Target ionisation energy in films with (100) faces: a candidate search

Which of 9 films with (100) faces has an ionisation energy of 5.010 eV, within 0.100 eV? This was determined by calculating the ionisation energy of one candidate at a time in GPAW 26.7.0 with PBEsol. The following table lists the previously calculated band gap of each candidate.

```
candidate       crystal structure   film  band gap (eV)
Ga3As2P(100)                I-4m2  5.9 Å          0.173
AlIn2As3(100)               I-4m2  4.2 Å          1.513
HfSiO4(100)               P-42_1m  6.7 Å          3.457
TaBiTe4(100)               Pmn2_1  3.9 Å          1.804
GaInS3(100)                  C2/m  8.0 Å          1.482
Cd2HgSe2S(100)               Imm2  6.4 Å          1.174
ScTaO4(100)                 I-4m2  5.9 Å          2.234
ZrSiO4(100)                 I-4m2  7.4 Å          3.197
TiO2(100)                    Pbcn  9.1 Å          2.311
```

For films with (100) faces, earlier results show that a larger band gap mostly goes with a higher ionisation energy. This was used to guide the choice.

1. The search begins with ZrSiO4(100). Its ionisation energy comes out as 5.844 eV.
2. To bring the result down, TiO2(100) was tried, having a smaller band gap of 2.311 eV. It gives 7.786 eV.
3. Against expectation from band gap, the result for TiO2(100) is further off. Thus band gap is not all that counts, and the search proceeds. As the result is above the target, Ga3As2P(100) was chosen next for its smaller band gap (0.173 eV). This gives 5.059 eV.

The target is met by Ga3As2P(100), which gives 5.059 eV. In total, three runs were needed.